This section follows a search for the biaxial strain in the (001) plane that gives YScAl2N4 (P2/m) a density of 4.964 g/cm³, within 0.008 g/cm³, the density being calculated with LDA in VASP. At our disposal are runs at the settings -1.5, -1, -0.5 and 0 % and at no others, and it is within this set that the answer has to be found.

The first run, at −1 %, gives 4.982 g/cm³.
It is known that stretching a crystal usually lowers its density. With the current value too high, this fixes the side on which the search must continue, and the run with −0.5 % returned 4.943 g/cm³.
No available setting gives a result within the tolerance. The target 4.964 g/cm³ falls between the results for the neighbouring settings −1 % and −0.5 %, yet both remain too far from it. Of these, −1 % comes closest, at 4.982 g/cm³. Interpolating linearly between them, the target would be reached near −0.77 %.